**Solution: picking one of the crystals that contain tin with a set volume per atom**

The task is to find, among 14 crystals that contain tin, one with a volume per atom of 21.3 Å³ within 0.6 Å³. Each candidate is calculated in turn with PBE+D3(BJ) in VASP. For all candidates, the mean atomic mass is given below:

```
candidate,mean atomic mass (u)
PtSnSe2S2 (P2/m),89
NiSnH3 (Cmcm),36
SnTeSe (P6_3mc),108
ZnSnTeSe (R3m),98
HfTaSnS6 (P3m1),75
ZrSn4TeSe9 (P3m1),94
TiSn2Se3S3 (R3),69
VSnSeS3 (Cm),57
ZrSnTe4 (P3m1),120
MoSnTeSe3 (P3m1),97
ZrSnSe2S2 (P2/m),72
SiSn2O2 (I-4m2),60
W2SnS6 (P3m1),75
Zn2CdSn3O6 (P4mm),58
```

For crystals that contain tin, earlier results suggest that a higher mean atomic mass mostly comes with a larger volume per atom. The candidates are picked with this in mind. For ZrSn4TeSe9, the first candidate, the calculation gives 25.9 Å³. To bring the value down, HfTaSnS6 is taken next, since its mean atomic mass is lower (75 u). The result is 20.8 Å³. This is the crystal that was looked for, so the search ends here.